## Looking through crystals that contain gallium for a set value of volume per atom

Runs with PBE+D3 in CP2K are made on 10 crystals that contain gallium, one candidate at a time, to find one with a volume per atom of 20.0 Å³ to within 0.4 Å³. Below, for each candidate, is its mean atomic mass, which is known beforehand.

| candidate | mean atomic mass (u) |
|---|---|
| Ga3InSb4 (Amm2) | 101.38 |
| Ga2InSbN2 (P3m1) | 67.34 |
| GaAuTe2 (R-3m) | 130.47 |
| Ga2AsN (R3m) | 57.09 |
| Al3Ga4SbAs6 (I-4m2) | 66.51 |
| Ga2BAs3 (P3m1) | 62.50 |
| AlGaSbN (Pmm2) | 58.12 |
| Ga6InSb5P2 (R3m) | 85.99 |
| Al2Ga (I4/mmm) | 41.23 |
| Al3GaAs2P2 (R3m) | 45.31 |

Previous results suggest that, for crystals that contain gallium, the volume per atom is mostly larger where the mean atomic mass is higher. Candidates are picked with this in mind. The first candidate is Al2Ga, and its volume per atom comes out as 16.5 Å³. The value falls short, so we pick Ga2BAs3, with a higher mean atomic mass of 62.50 u. Result: 20.2 Å³. This is within tolerance, so the answer is Ga2BAs3, with 20.2 Å³ against a target of 20.0 Å³. In all, two runs were needed.